Finding the pressure that gives AlRuSb2O6 (C2/m) a target lattice parameter c

The aim of this search is to find the pressure at which the lattice parameter c of AlRuSb2O6 (C2/m) reaches 7.50 Å, within 0.01 Å. Each run is a PBEsol calculation in VASP. The set of settings for which runs can be carried out is fixed to 0, 3, 6 and 12 GPa.

The first run, at 0 GPa, gives 7.58 Å. So far the value is too high. It is known that pressure usually shortens the lattice parameters, and this points to 6 GPa as the next setting. The run there returns 7.50 Å. That is close enough to the target of 7.50 Å, and the search stops after two runs.